The aim is to find the biaxial strain in the (001) plane at which the mean nearest-neighbour distance of ZrSi2O6 (C222) comes to 1.6664 Å, within 0.0006 Å. Calculations with SevenNet-0 in SevenNet are used for this. The runs are restricted to the settings -2.4, -1.2, 0, +1.2 and +2.4 %. Intermediate values cannot be computed.

A first run is made at 0 %. It gives 1.6691 Å. The value obtained is too high. Physically, stretching a crystal usually moves its atoms apart. The search accordingly proceeds to -2.4 %, with a result of 1.6635 Å. From a straight line through the last two points, about -1.2 % is expected to meet the target. The nearest setting is -1.2 %, and it gives 1.6661 Å. The target is 1.6664 Å, and this result falls within the tolerance. The search ends after three runs.